The task is to find the pressure at which Cs2AgBiBr6 (Fm-3m) has a density of 5.89 g/cm³, allowing a deviation of 0.07 g/cm³. To do so, we perform calculations with LDA in the unnamed plane-wave code. Only the settings -2, -1, 0, 0.3, 0.7, 1.5, 3, 5, 7.5 and 10 GPa are available for the calculations.

At 7.5 GPa, the calculated value is 6.18 g/cm³.

Our result is too high, and we use what is known to decide the next step. As pressure raises the density, the appropriate setting is 5 GPa. With it we obtain 5.94 g/cm³. The result meets the target of 5.89 g/cm³ within the tolerance, and no further runs are needed.